This section looks for the shear strain between [110] and [001] at which the minimum direct gap of LaAlO3 (cubic perovskite) comes to 3.45 eV (to within 0.01 eV). The calculations use optB88-vdW in CP2K 2026.2. Only the settings 0, +0.75, +1.5 and +2.25 % are available for calculation.

A first calculation at 0 % yields 3.54 eV. With the first setting already at the limit of the range and its result too high, every remaining candidate lies on one side. Next in line is +0.75 %, with a result of 3.51 eV. A straight line through the last two runs reaches the target at about +2.25 %. The nearest available setting is +2.25 %, which gives 3.45 eV. The value lies inside the tolerance, so the search finishes with three runs.